## Searching crystals of space group P1 that contain sulfur for a given effective hole mass

This part of the data set asks which of 9 crystals of space group P1 that contain sulfur has an effective hole mass of 0.270 mₑ, within 0.010 mₑ. The effective hole mass is calculated for one candidate at a time with rev-vdW-DF2 in VASP 6.6.1.

Previous calculations provide the band gap of each candidate. They are summarised in the table below.

```
candidate       band gap (eV)
GeSn3Se4S4                1.1
GeSnS2                    0.9
Bi3Sb3Te3Se4S2            0.5
BiSb5Te3Se4S2             0.4
GeSnSe2S2                 1.2
Sn8Se5S3                  0.6
In4SeS3                   0.8
Ge3SnSe4S4                1.2
In4Se3S                   0.7
```

The choice of candidates is guided by earlier results for crystals of space group P1 that contain sulfur. In these, a larger band gap has mostly come with a larger effective hole mass.

For the first candidate, GeSn3Se4S4, the calculation gives 0.464 mₑ.

To bring the result down, the search picks a crystal with a smaller band gap: Sn8Se5S3 (0.6 eV). It gives 0.228 mₑ.

Drawing a straight line through the last two points gives a band gap of roughly 0.7 eV for the target, and the nearest remaining candidate, In4Se3S (0.7 eV), yields 0.267 mₑ.

This crystal fits the search, and no further candidates are needed.